To find which of 12 crystals of three elements reaches an effective electron mass of 1.56 mₑ within 0.04 mₑ, the candidates are calculated one by one with PBE+D3(BJ) in VASP 6.6.1. The table below lists the band gap of each candidate, taken from earlier calculations.

```
candidate  structure  band gap (eV)
In6Te5S           Cm          0.298
NaPBr4          Cmcm          1.452
AsPF10           P-1          3.997
W4Se7S           R3m          0.896
CaGeF4        P4/nmm          4.207
WMoSe4         P-3m1          0.759
As4S3O3           C2          2.081
Sb8SeS11          Pm          1.107
CuSO3         P2_1/m          0.481
MgZnBr4         P2/m          3.300
Ga8Se5S3        P3m1          1.016
CdGeI4            Pm          1.811
```

As earlier results for crystals of three elements show, those with a larger band gap tend to have a larger effective electron mass, which serves as a guide in choosing candidates. First, CuSO3 is calculated, giving an effective electron mass of 0.55 mₑ. Next comes AsPF10, chosen for its larger band gap of 3.997 eV because the last result was too low, and it yields 1.54 mₑ. With this result inside the tolerance, the search among crystals ends after two runs.